Among 9 crystals of space group I-4, the aim is to find one with a minimum direct gap of 2.975 eV, within 0.100 eV, calculating one candidate at a time with PW91 in GPAW 26.7.0. Structural relaxation had already been done with PBEsol, and the calculations use those structures.

The following table gives the known mean atomic mass of every candidate.

| candidate | mean atomic mass (u) |
|---|---|
| AlGa4P5 | 46 |
| GaPO4 | 27 |
| AlGa4N5 | 38 |
| CdCu2SiSe4 | 73 |
| AlGa4As5 | 68 |
| Al2CdS4 | 42 |
| AlGa4Sb5 | 91 |
| Si5GeN8 | 23 |
| HfGe2SnO8 | 48 |

The choice of the next candidate draws on earlier results for crystals of space group I-4: there, a higher mean atomic mass mostly accompanies a smaller minimum direct gap.

A first calculation for HfGe2SnO8 yields 2.498 eV. To bring the value up, the next candidate is Al2CdS4, whose mean atomic mass is lower at 42 u. The result is 2.994 eV. The tolerance is satisfied, which identifies this crystal as the one the search was looking for.